# Determination of the biaxial strain in the (0001) plane required for a target mean nearest-neighbour distance in WMoSe4 (P-6m2)

The biaxial strain in the (0001) plane at which the mean nearest-neighbour distance of WMoSe4 (P-6m2) reaches 2.520 Å, within 0.001 Å, was determined from r2SCAN+D3(BJ) calculations performed with GPAW. No runs are possible at settings other than -1, 0, +1 and +2 %.

A value of 2.526 Å resulted from the initial run at 0 %. The value obtained so far was too high. Since stretching a crystal usually moves its atoms apart, the search moved to −1 %, which gave 2.520 Å. This result agrees with the target within the tolerance, so that no further runs were required.